The task is to identify which of 8 crystals that contain antimony has an elastic constant C33 of 283.3 GPa within 8.0 GPa. Candidates are calculated one after another with LDA, using Quantum ESPRESSO. For each candidate, the volume per atom has been obtained in earlier calculations. These values are collected in the table below.

```
candidate	structure	volume per atom (Å³)
Al4Sb3As	P3m1	26.853
B6Sb5P	P3m1	16.448
LiSbTe2	R-3m	26.507
Al2InSb3	I-4m2	29.984
Al2SbAs	R3m	25.319
AlB2SbP2	P3m1	16.261
AlGa2SbP2	P3m1	22.246
AlSb	wurtzite	28.438
```

Candidates were chosen with reference to earlier results for crystals that contain antimony, which show that a larger volume per atom mostly goes with a lower elastic constant C33. A first calculation is performed for Al2InSb3 and yields an elastic constant C33 of 77.1 GPa. This result is too low, so a crystal with a smaller volume per atom is taken next: B6Sb5P, with a volume per atom of 16.448 Å³. It gives 278.7 GPa. As this value lies within the tolerance of the target, the search among the crystals was concluded with this candidate.